Finding the biaxial strain in the (0001) plane that sets the density of states near the Fermi level of TiMoGe2 (P-6m2)

Question: at which biaxial strain in the (0001) plane does the density of states near the Fermi level of TiMoGe2 (P-6m2) reach 0.635 states/eV per atom, within 0.005 states/eV per atom? We answer this with LDA calculations in GPAW. Only the settings 0, +0.8, +1.6 and +2.4 % are available for runs.

Run 1 is at +0.8 % and gives 0.595 states/eV per atom. We are below the target. With one point the direction is unclear, so the next run is at +1.6 %. It yields 0.637 states/eV per atom.

That is within the tolerance of the target. The search ends here. Interpolated between the runs, the setting for exactly 0.635 states/eV per atom is about +1.562 %.